Aim of this experiment: find the biaxial strain in its plane that brings the ionisation energy of MnPbI2Cl2 (single layer) to 5.91 eV (tolerance 0.01 eV). Method: PBEsol, as implemented in VASP. The runs can only be carried out at the following settings: 0, +1.2, +2.4 and +4.8 %.

The starting point is 0 %, with a result of 5.88 eV. We started at the edge of the range of settings, and the value obtained there falls short of the target. This leaves only one side open. The second step therefore takes +1.2 %, and the calculation returns 5.91 eV. That is close enough to the target, and no further run is needed.